The goal is to find, among 10 crystals that contain aluminium, a crystal with a volume per atom of 13.6 Å³. A deviation of 0.6 Å³ is accepted. The volume per atom of each candidate is computed separately with PET-OMAD-S in UPET. Below, the candidates are listed with their known mean atomic mass.

```json
[
  {"candidate": "AlGa4InSb6 (P3m1)", "mean atomic mass (u)": 95.9},
  {"candidate": "Al3Ga3P5N (Pmm2)", "mean atomic mass (u)": 38.2},
  {"candidate": "Al2In3P5 (R3m)", "mean atomic mass (u)": 55.3},
  {"candidate": "Al2In3As5 (Imm2)", "mean atomic mass (u)": 77.3},
  {"candidate": "Al2Ga2SbAs3 (Pm)", "mean atomic mass (u)": 67.5},
  {"candidate": "Al2AsP (Pmc2_1)", "mean atomic mass (u)": 40.0},
  {"candidate": "YScAlN3 (Cc)", "mean atomic mass (u)": 33.8},
  {"candidate": "Al6CoCu2Ag (P3m1)", "mean atomic mass (u)": 45.6},
  {"candidate": "AlIn3Sb4 (P3m1)", "mean atomic mass (u)": 107.3},
  {"candidate": "MgAl3InCdS8 (R3m)", "mean atomic mass (u)": 42.1}
]
```

For crystals that contain aluminium, earlier results link the mean atomic mass and the volume per atom. Where the mean atomic mass is higher, the volume per atom is mostly larger. This guides the selection.

The search begins with AlIn3Sb4, which gives a volume per atom of 33.1 Å³. The result exceeds the target. So we choose YScAlN3, whose mean atomic mass is lower at 33.8 u. Its result is 13.5 Å³. This is the crystal that was looked for. No further candidates need to be checked.